### A target density among crystals that contain platinum

Which of these 10 crystals that contain platinum reaches a density of 7.9 g/cm³, within 0.3 g/cm³? We find out by running PBE in VASP 6.6.1 on one candidate after another. Each candidate's mean atomic mass is known in advance, and the table lists it.

\begin{tabular}{lrr}
\hline
candidate & structure & mean atomic mass (u) \\
\hline
Al3Ni3CuPt & P4mm & 64 \\
Rb2PtC2 & P-3m1 & 78 \\
NiPtRu2 & P2/m & 114 \\
CoPtMo2Si8 & P2/m & 56 \\
Co2PdPt & P4/mmm & 105 \\
MnGaPtOs & R3m & 127 \\
Al2CoPtRu2 & P4mm & 85 \\
PtPbF6 & R-3m & 65 \\
CaPt2 & cubic Laves & 143 \\
PdPt4 & R-3m & 177 \\
\hline
\end{tabular}

Among crystals that contain platinum, a higher mean atomic mass mostly goes with a higher density, according to earlier results. That helps us pick the next candidate. Our first calculation, for Al2CoPtRu2, gives 10.4 g/cm³. The value is too high. Going to a lower mean atomic mass, the next candidate is Al3Ni3CuPt at 64 u, giving 8.5 g/cm³. The last two results, joined by a straight line, suggest a mean atomic mass of about 57 u. Nearest among the rest is CoPtMo2Si8 with 56 u, and it comes out at 6.1 g/cm³. Let's close this search. Our rule and the runs so far tell us the right crystal should sit between 56 u and 64 u in mean atomic mass. There is no remaining candidate in that interval. Of everything we computed, Al3Ni3CuPt came closest, with 8.5 g/cm³.